From a set of 9 crystals that contain aluminium, a crystal with an elastic constant C11 of 423 GPa is sought, with a tolerance of 6 GPa. The elastic constant C11 is computed for one candidate at a time using MACE-MPA-0 in MACE 0.3.16. The formation energy of each candidate is known from earlier calculations and is listed below.

| candidate | structure | formation energy (eV/atom) |
|---|---|---|
| AlBAsN | P3m1 | -0.586 |
| YSc2AlN4 | R3m | -1.620 |
| TiAl2GaO6 | R3 | -2.777 |
| Sc5AlN6 | P-3m1 | -1.813 |
| TaAl5CuW | P4/mmm | -0.161 |
| TiAlNiRh | P4mm | -0.736 |
| Mn3AlC | Pm-3m | -0.263 |
| MgHfAl2O6 | P4/mmm | -2.788 |
| Al4GaSb2As3 | I-4m2 | -0.334 |

Previous calculations on crystals that contain aluminium show a tendency for the elastic constant C11 to be lower when the formation energy is higher. This tendency informs the choice of the next candidate. The first candidate is Mn3AlC, whose elastic constant C11 comes out as 299 GPa. The value lies below the target. The search therefore moves to YSc2AlN4, whose formation energy of -1.620 eV/atom is lower, and obtains 365 GPa. This is too low, so a crystal with a lower formation energy is chosen next: Sc5AlN6, with a formation energy of -1.813 eV/atom. It gives 423 GPa. The value agrees with the target of 423 GPa within the tolerance, so this crystal is the one being looked for.